In this example, the strain along [001] under uniaxial stress is sought at which the volume per atom of PbS (rock salt) reaches 25.574 Å³, within 0.050 Å³. The question is answered by calculations with PBEsol in ABINIT. It should be kept in mind that runs are possible at -1.2, 0, +1.2 and +2.4 % and at no other settings.

A value of 25.720 Å³ is found in the first run, which is made at 0 %. So far the result is too high. It is known that stretching a crystal usually gives it more volume. Accordingly, -1.2 % is tried next, and 25.469 Å³ is obtained. The search ends here without success. Between -1.2 % and 0 % there is no further setting, and the target of 25.574 Å³ is passed somewhere between their results, yet both lie outside the tolerance. -1.2 % gives the nearest value, 25.469 Å³. Interpolating linearly, about -0.7 % would be needed.